## Finding the pressure at which In2CdGeO6 (P-6m2) reaches a target density

The task is to tune the pressure for In2CdGeO6 (P-6m2) until its density is 6.74 g/cm³, give or take 0.03 g/cm³. Each run is a MACE-MPA-0 calculation in MACE. Runs are possible only at 0, 2.5, 5, 7.5 and 10 GPa.

We start at 0 GPa. The result is 6.14 g/cm³. We try 5 GPa next, because the value is too low and pressure raises the density. The run gives 6.50 g/cm³. A straight line through the last two runs reaches the target at about 8.3 GPa. The nearest available setting is 7.5 GPa. It gives 6.62 g/cm³. Draw a straight line through the last two points. It hits the target near 10.0 GPa. The next run is at 10 GPa and gives 6.73 g/cm³. This is within the tolerance. The search ends after four runs.

The table sums up the runs. The rows follow the order of calculation.

| pressure (GPa) | density (g/cm³) |
|---|---|
| 0 | 6.14 |
| 5 | 6.50 |
| 7.5 | 6.62 |
| 10 | 6.73 |